We want to find the strain along [0001] under uniaxial stress at which GaAlAs2 (R3m) has a transverse strain of 0.301 %, give or take 0.030 %. To find it, we run PBE calculations in VASP. The available settings are limited to -1.5, -0.75, +0.75 and +1.5 %.

The first calculation is done at +0.75 %. It comes out at -0.134 %.

Our current value is too low, and a crystal that is stretched in one direction usually shrinks across it. The search therefore moves to -1.5 %, which gives 0.284 %. The result is close enough to the target, so we are done after two runs.